We look for the uniaxial strain along z at which PbSe (rock salt) has a volume per atom of 29.45 Å³. A deviation of up to 0.06 Å³ is accepted. Each run is a PBE calculation with the unnamed plane-wave code. Runs are only possible at -3, -2.5, -2, -1.5, -1, -0.5, 0, +0.5, +1.5 and +2 %.

Starting point: 0 %. This gives 30.05 Å³. So far the result is too high. From physics, stretching a crystal usually gives it more volume. The next setting is chosen on the side this points to. −1.5 % gives 29.60 Å³. The last two runs suggest, by a straight line, a setting of about −2.00 %. The closest we can use is −2 %. It gives 29.45 Å³. The target is met at −2 %, which gives 29.45 Å³. The search took three runs.